This brief looks for the biaxial strain in the (11-20) plane at which CdS (wurtzite) has a volume per atom of 24.4 Å³, to within 0.1 Å³. The calculations use Stillinger-Weber and are run with LAMMPS. For reference, the available settings are -2.4, -1.2, 0, +1.2 and +2.4 %, and no others.

A first run is made at 0 %. The result is 24.8 Å³. The current value is too high. From physics, stretching a crystal usually gives it more volume, so the search steps to −2.4 %. This gives 24.0 Å³.

The last two points define a straight line that meets the target at about −1.2 %. At −1.2 %, the closest available setting, the value is 24.4 Å³. This lies within the tolerance, so the search ends after three runs.